Finding the biaxial strain in the (010) plane at which CaMgMo2N6 (Cm) reaches the wanted strain normal to the plane

The question was what biaxial strain in the (010) plane brings the strain normal to the plane of CaMgMo2N6 (Cm) to -0.9 %, give or take 0.2 %. I searched for the answer with r2SCAN in VASP. Of all the settings, only -2, -1, +1 and +2 % are open to me for runs.

At -2 %, the first result was 1.8 %. The last result was too high, and since a crystal that is stretched in a plane usually gets thinner across it, -1 % was the sensible next setting. That run gave 0.9 %. A linear estimate from the two latest runs gives about +1.0 %. The nearest available setting is +1 %, and there the result was -0.8 %. That falls within the tolerance, so I did not need further runs. It took three runs in all.